Using the unnamed code with r2SCAN, candidates among 8 crystals that contain strontium are calculated one by one until one has a formation energy of -3.0121 eV/atom, within 0.1000 eV/atom.

Listed here: mean nearest-neighbour distance for every candidate, taken from earlier calculations.

```
candidate           mean nearest-neighbour distance (Å)
Sr3MgNb2O9 (P-3m1)                               2.1313
SrHfGa2O6 (Imm2)                                 1.9990
SrBe3O4 (P-62c)                                  1.6962
BaSrSi4 (C222_1)                                 2.7090
SrLuFe2O5 (P4/mmm)                               2.0864
SrAl2Ge2 (P-3m1)                                 2.6827
SrPd4O8 (R-3m)                                   2.0774
BaSrCu2Ge6 (Amm2)                                2.6723
```

Among crystals that contain strontium, a larger mean nearest-neighbour distance mostly goes with a higher formation energy, according to earlier results. The choice follows this.

First candidate: BaSrCu2Ge6, with a formation energy of -0.3527 eV/atom. To bring the value down, SrHfGa2O6 is chosen (mean nearest-neighbour distance 1.9990 Å, smaller). Result: -2.7068 eV/atom. Since the value is too high, a crystal with a smaller mean nearest-neighbour distance is chosen next. This is SrBe3O4, with 1.6962 Å, and it gives -2.9911 eV/atom. Match found. The search ends with this crystal.